# Which of the crystals that contain molybdenum has the wanted Debye temperature

Among 10 crystals that contain molybdenum, one with a Debye temperature of 449.19 K, within 10.00 K, is sought. Calculations with PET-OMat-S in UPET are run one candidate at a time. Earlier calculations give the mean nearest-neighbour distance of each candidate. The table lists these values.

\begin{tabular}{lrr}
\hline
candidate & structure & mean nearest-neighbour distance (Å) \\
\hline
TaMo3CN & Cm & 2.1231 \\
HfWMoC2 & R3m & 2.1616 \\
Zr2TaMoB8 & Pmmm & 2.0274 \\
V2MoSnO8 & Immm & 1.9729 \\
Ti2TaRu4Mo & P4/mmm & 2.6867 \\
CoRu3Mo3 & R3m & 2.6888 \\
Ti2GaMo & P4/mmm & 2.7327 \\
CoMo3 & Pm-3n & 2.5101 \\
Nb3MoN4 & Pmm2 & 2.2125 \\
VCo3NiMo & C2 & 2.5150 \\
\hline
\end{tabular}

We choose candidates using a trend in earlier results for crystals that contain molybdenum. In these, the Debye temperature is mostly lower when the mean nearest-neighbour distance is larger.

1. V2MoSnO8 is the first candidate. It gives 630.56 K.
2. This is too high, so the next candidate has a larger mean nearest-neighbour distance: HfWMoC2, with 2.1616 Å. It gives 443.69 K.

This crystal meets the target. The search took two runs.